The aim of this part is to find the thickness of a film with (010) faces at which the band gap of Hg2SeS (Cm) reaches 1.482 eV, to within 0.040 eV, using PBEsol calculations in GPAW 26.7.0. Only the settings 4.3, 6.4, 8.5 and 10.6 Å were available for the runs.

Starting at 10.6 Å, the calculation returns 0.734 eV. A value below the target was obtained in the first run, which used a setting at one end of the range. The search is therefore continued on the one remaining side, with 8.5 Å. The result is 0.934 eV. The last step went in the right direction but not far enough, so the next run was made further on at 4.3 Å, which gives 1.470 eV. This value is sufficiently close to the target, and so no further runs were needed.